Target: a minimum direct gap of 3.62 eV ± 0.09 eV, among 9 crystals that contain lanthanum. Each minimum direct gap is calculated individually with PBE in SIESTA 5.4.2.

Earlier calculations give the following values of formation energy for the candidates.

| candidate | formation energy (eV/atom) |
|---|---|
| Ba2LaTaO6 (C2/m) | -3.2157 |
| KLaHf2O6 (P4/mmm) | -3.3188 |
| LaYGa2O6 (P4/mmm) | -2.5569 |
| Ba2LaNbS6 (C2/m) | -1.8695 |
| LaGaBi2O6 (R3) | -1.8271 |
| LaScTa2O8 (I-4) | -3.2096 |
| LaLuMgO4 (I4mm) | -3.1206 |
| LaLuTa2O8 (P2) | -3.2468 |
| Ba2LaVO6 (I4/m) | -2.9558 |

The choice of candidate follows a trend seen in earlier results for crystals that contain lanthanum: a higher formation energy mostly comes with a smaller minimum direct gap.

The search begins with Ba2LaNbS6, whose minimum direct gap is 0.70 eV.

The value falls short. KLaHf2O6, with a lower formation energy of -3.3188 eV/atom, is tried next and gives 3.64 eV.

This is within tolerance: KLaHf2O6 gives 3.64 eV for a target of 3.62 eV, after two runs.